Task: find which of 10 crystals of space group P4/mmm has a density of 1.8 g/cm³, within 0.3 g/cm³. The density is calculated for one candidate at a time with PBE in the unnamed code.

Known mean atomic mass for all candidates:

| candidate | mean atomic mass (u) |
|---|---|
| Ta2S | 131 |
| Cl | 35 |
| NaBe | 16 |
| HfTi2Si2 | 66 |
| Hf4Br | 159 |
| Bi3H2 | 126 |
| Sn | 119 |
| TaZn2B3 | 57 |
| PtTeSe3 | 112 |
| MgTl2Se2 | 118 |

Earlier results for crystals of space group P4/mmm indicate that those with a higher mean atomic mass mostly have a higher density, and the search uses this.

The first candidate is Bi3H2, with a density of 7.3 g/cm³.

This is too high, so the next candidate has a lower mean atomic mass: Cl, with 35 u. It gives 1.9 g/cm³.

The crystal therefore meets the target 1.8 g/cm³, which completes the search.